### K2TiMoO6 (P4/mmm): finding the pressure that gives the wanted mean nearest-neighbour distance

At what pressure does the mean nearest-neighbour distance of K2TiMoO6 (P4/mmm) reach 2.046 Å, within 0.003 Å? We answer this with PBEsol calculations in Quantum ESPRESSO. The calculations can be done at 0, 5, 10, 15 and 20 GPa. No other settings are available.

Our first setting is 0 GPa. It gives 2.076 Å.

The last value was too high. Since pressure usually brings the atoms closer together, the right move is toward 5 GPa. The result there is 2.060 Å.

Using a straight line through the last two runs, we expect the target near 9.4 GPa. The closest setting is 10 GPa, and it gives 2.046 Å.

The search ends here, after three runs, since this result meets the target within the tolerance.